Locating a specified bulk modulus among crystals that contain barium

One candidate at a time, PBEsol calculations in VASP 6.6.1 give the bulk modulus of 11 crystals that contain barium, until one reaches 83.49 GPa within 6.00 GPa.

The table below collects the formation energy of all candidates, as obtained in earlier calculations.

```
candidate            formation energy (eV/atom)
BaTaSbO6 (F-43m)                          −2.45
Ba4As2O (I4/mmm)                          −1.50
BaHgF4 (R-3m)                             −2.60
Ba2MgSO6 (Fm-3m)                          −2.22
BaCaLi2Sb2 (P-3m1)                        −0.98
Ba2MgTeO6 (Fm-3m)                         −2.43
BaZnC2O6 (R-3m)                           −1.90
BaTiTe3 (P3m1)                            −0.85
Ba2BiSbCl2O4 (Amm2)                       −2.16
BaNb2PbO6 (Fm-3m)                         −2.56
BaCuAs (P-6m2)                            −0.77
```

Among crystals that contain barium, a higher formation energy mostly goes with a lower bulk modulus, according to earlier results. This guides the choice of candidates.

Calculation of BaTiTe3 comes first and gives 42.20 GPa.

The result lies below the target. Next is Ba4As2O, whose formation energy of −1.50 eV/atom is lower, and the calculation gives 43.04 GPa.

The result is too low, so the next candidate has a lower formation energy: BaZnC2O6, with −1.90 eV/atom. It gives 84.82 GPa.

The value meets the target 83.49 GPa within the tolerance, so this crystal is the result of the search.